## Finding the pressure that gives SiS2 (I-42d) a wanted density

Question: what pressure gives SiS2 (I-42d) a density of 2.60 g/cm³, within 0.02 g/cm³? Runs at several settings with PBEsol in the unnamed plane-wave code answer it. The available settings are 0, 1.5, 3 and 6 GPa. Runs at other values are not possible.

At 0 GPa the result is 2.35 g/cm³.
The value so far is too low. Since pressure raises the density, the next setting should lie on the side that corrects this, so the next run uses 3 GPa. It gives 2.59 g/cm³.
The result falls within the tolerance. No further runs are needed.